This section searches 9 crystals that contain aluminium for one with a band gap of 5.621 eV, within 0.200 eV, calculating one candidate at a time with LAK in VASP. Before these calculations, all structures had been relaxed with PBE.

For each candidate, the table gives the known mean atomic mass.

| candidate | structure | mean atomic mass (u) |
|---|---|---|
| Al2O3 | C2/m | 20.39 |
| Sc2AlGaIn2N6 | Pmm2 | 41.69 |
| AlInP2 | Cm | 50.94 |
| CaZrAl2O6 | R32 | 28.13 |
| LaAl4 | I4/mmm | 49.37 |
| ScAlGa2O6 | R3 | 30.74 |
| AlInAsN | P3m1 | 57.68 |
| AlH3Se3 | P2_12_12_1 | 38.13 |
| AlB3N4 | R3m | 14.43 |

For crystals that contain aluminium, earlier results point to a trend: a higher mean atomic mass mostly comes with a smaller band gap. The choice of candidates follows it.

Starting with ScAlGa2O6, the calculation gives 4.812 eV.

The next candidate, CaZrAl2O6, has a lower mean atomic mass (28.13 u), as the last result was too low. It gives 4.263 eV.

Against the rule of thumb, CaZrAl2O6 moved the result away from the target. Clearly the mean atomic mass is not the only factor, and the search goes on. Since the result is too low, the next candidate has a lower mean atomic mass. Al2O3, with 20.39 u, gives 5.557 eV.

The target of 5.621 eV is met within the tolerance by this crystal, and no further candidates are needed.